Question: which of 14 films that contain indium reaches a surface energy of 0.857 J/m², within 0.030 J/m²? Candidates are taken one by one and calculated with r2SCAN in VASP 6.6.1.

The mean nearest-neighbour distance of each candidate is known from earlier calculations:

| candidate | crystal structure | film | mean nearest-neighbour distance (Å) |
|---|---|---|---|
| YSc2In3N6(100) | C2/m | 20.9 Å | 2.279 |
| In3SbAs2(100) | I-4m2 | 4.4 Å | 2.632 |
| ScInN2(110) | P4/mmm | 6.8 Å | 2.245 |
| ZnIn4P4S(11-20) | R3m | 6.2 Å | 2.454 |
| InTlTe2(100) | I4/mcm | 12.6 Å | 3.011 |
| InAg(100) | C2/m | 7.2 Å | 2.935 |
| In3Ag2(0001) | P-3m1 | 17.5 Å | 2.853 |
| GaIn2SbAs2(010) | Cm | 6.4 Å | 2.556 |
| In2SbAs(11-20) | P3m1 | 6.7 Å | 2.681 |
| InAs(10-10) | wurtzite | 3.7 Å | 2.599 |
| AlIn2Sb3(010) | Imm2 | 20.3 Å | 2.733 |
| In2Ge(110) | antifluorite | 7.2 Å | 2.914 |
| Sc5InN6(100) | C2/m | 14.3 Å | 2.168 |
| YSc2InN4(100) | I4/mmm | 9.3 Å | 2.238 |

The choice is guided by a trend seen earlier for films that contain indium. Those with a larger mean nearest-neighbour distance mostly show a lower surface energy. The first candidate is InAs(10-10), with a surface energy of 0.427 J/m². Since the value lies below the target, we take ZnIn4P4S(11-20), whose mean nearest-neighbour distance is smaller at 2.454 Å. Its result is 0.707 J/m². The linear estimate from the last two results is a mean nearest-neighbour distance of about 2.376 Å. The closest remaining candidate is YSc2In3N6(100) (2.279 Å). It gives 1.258 J/m². The runs are finished, with no crystal reaching the target. The search rule and the results collected so far suggest a mean nearest-neighbour distance between 2.279 Å and 2.454 Å. Among the candidates not yet tried, none falls between these two values. The best result came from ZnIn4P4S(11-20), at 0.707 J/m².